Screening crystals that contain selenium for a target band gap

The task is to identify which of 12 crystals that contain selenium has a band gap of 0.333 eV, within 0.060 eV. The band gap is calculated with LDA in FLEUR, one candidate at a time. The calculations were performed on structures that had been relaxed with PBEsol beforehand. Known values of the mean atomic mass are listed for each candidate in the table below.

| candidate | mean atomic mass (u) |
|---|---|
| InTlSe2 (I4/mcm) | 119.29 |
| Pb4TeSe2S (Pmmm) | 143.30 |
| Hg5Te3Se2 (I-4m2) | 154.37 |
| ZnCd2SeS2 (I-4m2) | 72.22 |
| Ca4SeS3 (Pm-3m) | 41.93 |
| NbCu3SeS3 (R3m) | 57.34 |
| Hg2TeSe (P-4m2) | 151.94 |
| OsSe2 (rutile) | 116.06 |
| Mg4As2Se (P-6m2) | 46.58 |
| Cd2TeSe (P3m1) | 107.85 |
| CaZnTeSe (R3m) | 78.01 |
| CdSe (zinc blende) | 95.69 |

Since earlier results for crystals that contain selenium show a smaller band gap mostly where the mean atomic mass is higher, the candidates are chosen with this in view.

1. The search begins with ZnCd2SeS2, which gives 0.803 eV.
2. This is too high, so a crystal with a higher mean atomic mass is taken next. The choice is CdSe, with a mean atomic mass of 95.69 u, and it gives 0.319 eV.

It is thus the crystal that was sought, and the search ends here.